Progress report: searching crystals of four elements for a given density of states near the Fermi level

My aim is a crystal among 10 crystals of four elements with a density of states near the Fermi level of 0.44 states/eV per atom, give or take 0.01 states/eV per atom. I run PBEsol calculations in SIESTA 5.4.2 for one candidate after another. I did not relax the structures in this step. They come from an earlier relaxation with rev-vdW-DF2.

Here is the mean atomic mass of every candidate, known in advance.

| candidate | structure | mean atomic mass (u) |
|---|---|---|
| GaInGe2Te5 | P3m1 | 107.53 |
| TiBeTeC | R3m | 49.12 |
| SnGeSiC | R3m | 57.86 |
| GaGe2SbTe5 | P3m1 | 108.30 |
| BeSnTeC | R3m | 66.83 |
| MoSnSe2S2 | P2/m | 72.79 |
| MnGa2GeTe5 | P3m1 | 100.56 |
| GaGe2BiSe5 | P3m1 | 90.98 |
| MnIn2GeTe5 | P3m1 | 110.58 |
| ReSnSe2S2 | P2/m | 87.83 |

To choose the next candidate, I relied on earlier results for crystals of four elements: in these, a higher mean atomic mass mostly comes with a lower density of states near the Fermi level. The first candidate is GaGe2SbTe5, with a density of states near the Fermi level of 0.29 states/eV per atom. The value is too low. So the next pick is ReSnSe2S2, whose mean atomic mass is lower, at 87.83 u. It gives 0.58 states/eV per atom. From a linear estimate over the last two runs, the mean atomic mass should be about 97.71 u. The closest remaining candidate is MnGa2GeTe5 at 100.56 u, which gives 0.44 states/eV per atom. This crystal meets the target of 0.44 states/eV per atom, and I stopped the search here.